**Finding the pressure that gives ZrHf2Se4S2 (Cm) the lattice parameter b we want**

We run VASP with r2SCAN+D3(BJ) on ZrHf2Se4S2 (Cm) and change the pressure until the lattice parameter b lands on 3.69 Å, within 0.01 Å. The settings we can actually compute are 0, 2, 4 and 8 GPa, and that is the full list.

We start at 4 GPa and get 3.66 Å. Right now we are too low. Here the physics helps: pressure usually shortens the lattice parameters. That points us to 0 GPa, which gives 3.72 Å. Fitting a straight line to the last two results, we land at roughly 2.0 GPa. The closest setting is 2 GPa, and there we get 3.69 Å. This one lands close enough to 3.69 Å, inside the tolerance, and the search ends.